### A target change in volume per atom among bismuth-doped crystals

The question is which of 13 bismuth-doped crystals has a change in volume per atom of 1.8 %, to within 0.1 %. Candidates are calculated one after the other with r2SCAN in VASP. Previous calculations have determined the distance to the site's neighbours of all candidates. The table gives these results.

| candidate | crystal structure | defect | mean distance to neighbours (Å) |
|---|---|---|---|
| Zn2SeS | R3m | Bi-doped, cell of 32 atoms | 2.618 |
| Cd4Hg2SeS5 | P3m1 | Bi-doped, cell of 36 atoms | 2.806 |
| Ta2NbN3 | P-6 | Bi-doped, cell of 36 atoms | 2.277 |
| Nb3Sn | Pm-3n | Bi-doped, cell of 32 atoms | 2.998 |
| SnSiO4 | P-42_1m | Bi-doped, cell of 24 atoms | 2.162 |
| Si9Ge | R3m | Bi-doped, cell of 40 atoms | 2.620 |
| Zr3HfN4 | Cmmm | Bi-doped, cell of 32 atoms | 2.394 |
| In | bcc | Bi-doped, cell of 32 atoms | 3.300 |
| TiSnO3 | P4mm | Bi-doped, cell of 30 atoms | 2.368 |
| Zn2TeSe | R3m | Bi-doped, cell of 28 atoms | 2.651 |
| ZnS | P3m1 | Bi-doped, cell of 48 atoms | 2.614 |
| Cu2ZnSnS4 | I-42m | Bi-doped, cell of 32 atoms | 2.631 |
| TiO2 | Pbcn | Bi-doped, cell of 24 atoms | 2.184 |

Earlier results for bismuth-doped crystals show that the distance to the site's neighbours and the change in volume per atom mostly move in opposite directions. This trend guides the choice of candidates. The calculation begins with Bi-doped SnSiO4 and yields 3.4 %. Too high a value calls for a larger distance to the site's neighbours. The candidate Bi-doped ZnS, with 2.614 Å, is calculated next and gives 2.1 %. A straight line through the last two results puts the target at a distance to the site's neighbours of about 2.718 Å. Of the remaining candidates, Bi-doped Zn2TeSe comes nearest, with 2.651 Å. It gives 1.9 %. It meets the target of 1.8 % within the tolerance. The search ends after three runs.